Finding the strain along [010] under uniaxial stress that gives Si3SnO8 (C2/m) the wanted band gap

At which strain along [010] under uniaxial stress does the band gap of Si3SnO8 (C2/m) come to 3.423 eV, within 0.020 eV? Calculations with PBEsol in VASP 6.6.1 answer this. Runs are possible at -3, -2, -1 and 0 % and at no other setting.

The search begins at 0 %. The result is 3.317 eV. The starting setting sat at the edge of what is available, and the value it produced is too low. That leaves only settings on one side. Running −2 % next gives 3.533 eV.

From the last two runs, a linear estimate places the target near −1.0 %. The run at −1 %, the nearest available setting, gives 3.423 eV. The value falls within the tolerance of the target, which completes the search in three runs.